**Finding the share of Ti replaced by Zr that gives TiO (P-62m) the wanted lattice parameter a**

Our question is this: which share of Ti replaced by Zr brings the lattice parameter a of TiO (P-62m) to 5.0601 Å, to within 0.0100 Å? To find out, we run calculations with MACE-MPA-0 in MACE 0.3.16. We can only run the calculations at the following settings: 0, 16.7, 50, 83.3 and 100 %. Values in between are not available.

At 16.7 %, the first calculation gives 4.9817 Å.

Since the value is too low and we do not yet know which way to go, we add a run at 83.3 %, which gives 5.1642 Å.

A linear estimate based on the last two runs points to about 45 %. At 50 %, the nearest available setting, the result is 5.0640 Å.

We have hit the target of 5.0601 Å closely enough, so no more runs are needed. In total the search took three runs.

Below you will find all of the runs above, listed in the order in which they were done.

| share replaced (%) | a (Å) |
|---|---|
| 16.7 | 4.9817 |
| 83.3 | 5.1642 |
| 50 | 5.0640 |